At which strain along [001] under uniaxial stress does the band gap of Zr2TiPb3O9 (Cm) reach 2.785 eV, within 0.006 eV? Calculations with PBE in Quantum ESPRESSO answer this. The available runs use 0, +0.75, +1.5 and +2.25 %, and nothing lies in between.

A first run at 0 % returns 2.910 eV. The search starts at the end of the available range, but the value there is too high. As a result, every remaining candidate lies on one side, and +0.75 % comes next. It yields 2.909 eV. We continue in the same direction to +1.5 %, since the last step did not go far enough. The result is 2.829 eV. A linear estimate from the last two runs puts the target near +1.91 %. We run the nearest available setting, +2.25 %, and obtain 2.787 eV. The search ends here, since the result matches 2.785 eV within the tolerance.